We have 11 crystals of space group P3m1 that contain sulfur. We look for one with an elastic constant C13 of 11.57 GPa, within 0.40 GPa. Each candidate is calculated separately with PBE+D3(BJ), using the unnamed code.

The table lists the formation energy for each candidate. These values come from earlier calculations.

```
candidate    formation energy (eV/atom)
Re2SeS3                          −0.332
Ga4TeSe2S                        −0.505
Zr2SeS3                          −1.594
In4Se3S                          −0.502
PtSnS4                           −0.490
Al4Se3S                          −0.715
ReWTeS3                          −0.529
In2SeS                           −0.533
Zr4Te3Se3S2                      −1.115
Sn2SeS3                          −0.492
Ga4Se3S                          −0.596
```

Among crystals of space group P3m1 that contain sulfur, a higher formation energy mostly goes with a higher elastic constant C13. This is known from earlier results, and it guides our choice.

The first candidate is Ga4Se3S. Its elastic constant C13 comes out as 9.82 GPa. This is too low. So we pick a crystal with a higher formation energy: Ga4TeSe2S, with −0.505 eV/atom. It gives 11.40 GPa. This crystal meets the target of 11.57 GPa. We stop after two runs.